At which biaxial strain in the (100) plane does the mean nearest-neighbour distance of In6Sb3As2P (Cm) reach 2.770 Å, within 0.001 Å? Calculations with MACE-MPA-0 in MACE 0.3.16 should answer this. Keep in mind that runs are restricted to -1, -0.5, 0, +0.5 and +1 %.

We start at 0 % and get 2.778 Å. We are too high at the moment. Since stretching a crystal usually moves its atoms apart, −1 % is the sensible next step. It comes out at 2.770 Å. That is within the tolerance, so the search stops here.